We determine the pressure at which the lattice parameter a of ZnCd2S3 (Imm2) reaches 4.0200 Å, within 0.0050 Å, using Stillinger-Weber calculations in LAMMPS 22 Jul 2025. Calculations are available only at 0, 1.5, 3 and 6 GPa.

At 0 GPa, the first calculation yields 4.0428 Å. It is known that pressure usually shortens the lattice parameters. As the result was too high, the search moved to 3 GPa and obtained 3.9922 Å. Drawing a straight line through the last two results gives about 1.4 GPa for the target. At 1.5 GPa, the nearest setting available, the result is 4.0169 Å. The target of 4.0200 Å is thus met within the tolerance, and the search stops here.